The question is which of these 10 carbon-doped crystals that contain phosphorus has a substitution energy of 3.344 eV, within 0.060 eV. The substitution energy is calculated with SevenNet-0 in SevenNet, one candidate at a time. Earlier calculations give the distance to the site's neighbours for every candidate, listed below.

| candidate | crystal structure | defect | mean distance to neighbours (Å) |
|---|---|---|---|
| La2PN | R-3m | C-doped, +1% biaxial strain in the (0001) plane, cell of 28 atoms | 2.74 |
| In3As2P | P3m1 | C-doped, cell of 24 atoms | 2.26 |
| Al4SbAsP2 | P-42m | C-doped, cell of 32 atoms | 2.01 |
| TiPN3 | Amm2 | C-doped, cell of 30 atoms | 1.70 |
| Ga2AsP | C2 | C-doped, cell of 36 atoms | 2.08 |
| AlGa2PN2 | P3m1 | C-doped, cell of 36 atoms | 1.97 |
| Al4PN3 | Pm | C-doped, cell of 32 atoms | 1.92 |
| InP | I-4m2 | C-doped, −1.5% biaxial strain in the (001) plane, cell of 32 atoms | 2.24 |
| Mn6Ni16P7 | Fm-3m | C-doped, cell of 29 atoms | 2.12 |
| ZrP2S6 | P4_2/m | C-doped, cell of 36 atoms | 1.84 |

Among carbon-doped crystals that contain phosphorus, a larger distance to the site's neighbours has mostly gone with a higher substitution energy in earlier results, so the next candidate is chosen accordingly.

The first candidate is C-doped TiPN3, with a substitution energy of 2.692 eV. The last result lies below the target. Going to a larger distance to the site's neighbours, the choice is C-doped Al4PN3 with 1.92 Å, giving 2.191 eV. The value for C-doped Al4PN3 went away from the target despite its distance to the site's neighbours, so that property alone does not settle it. The search goes on from here. Since the value falls short, a candidate with a larger distance to the site's neighbours comes next. That is C-doped In3As2P (2.26 Å), which gives 3.497 eV. A linear estimate from the last two points places the target near a distance to the site's neighbours of 2.22 Å. The nearest candidate left is C-doped InP (2.24 Å), which gives 3.334 eV. That result is within the tolerance of the target, so this is the crystal the search was after.